We want the biaxial strain in the (001) plane at which YScSi2O7 (C2) has an in-plane stress of 2.0 GPa, give or take 0.2 GPa. The runs below use PET-OMAD-S in UPET. For this one, runs can be done at -1, -0.5, +0.5 and +1 % and nowhere in between.

At -1 % the result is -2.2 GPa.
At this point the result is too low. The physics helps here: more stretching needs more tensile stress. So +0.5 % is the sensible next step, and it returns 1.0 GPa.
Fitting a straight line to the last two runs suggests +0.97 %. The closest setting on offer is +1 %, and the result is 2.1 GPa.
The result is within the tolerance around the target, which ends the search after three runs.